A search over the biaxial strain in the (0001) plane for a given minimum direct gap of TiMnO3 (R-3)

Task: find the biaxial strain in the (0001) plane that gave TiMnO3 (R-3) a minimum direct gap of 1.00 eV, to within 0.02 eV. The calculations were done with PBE in Quantum ESPRESSO 7.5. The structures used here had first been relaxed with a different method, PBEsol. The available settings were -4.5, -3, -1.5 and 0 %, and no calculations were made between or beyond them.

At 0 %, the first calculation gave 1.29 eV. With the first run at the end of the available range and its result too high, every remaining candidate lay on one side. We took −1.5 % next and obtained 1.20 eV. Drawing a straight line through the last two results, we estimated the target at about −4.8 %. We ran at −4.5 %, the nearest available setting, and obtained 0.99 eV. The result was close enough to 1.00 eV, within the tolerance, and the search stopped here.